## Biaxial strain in the (001) plane needed for a given in-plane stress in Sr2Cu2SiGe (Pmm2)

Question: at which biaxial strain in the (001) plane does the in-plane stress of Sr2Cu2SiGe (Pmm2) reach 1.61 GPa, within 0.20 GPa? Calculations with PBEsol in VASP 6.6.1 answer it. Runs are possible only at the following settings: -2, -1, +1 and +2 %.

The first run, at +1 %, gives 0.80 GPa.

+2 % is chosen next, because the value is too low and more stretching needs more tensile stress. It gives 1.62 GPa.

This lies within the tolerance of the target, so no further run is needed. Total: two runs.